Problem: at which biaxial strain in the (11-20) plane does the volume per atom of CdZnS2 (P3m1) reach 21.416 Å³, within 0.040 Å³? We answer this with calculations using PET-OMAD-S in UPET 0.3.1. The allowed settings are -3, -2, -1 and 0 %, and no others.

A first calculation at −2 % yields 21.497 Å³. We have a value that is too high. It is known that stretching a crystal usually gives it more volume. That points the search toward −3 %. With −3 % we obtain 21.317 Å³. Look at the neighbouring settings −3 % and −2 %. Their results bracket 21.416 Å³. Both miss the tolerance. The best available choice is −2 %, at 21.497 Å³. Interpolating linearly gives an estimate of about −2.4 %.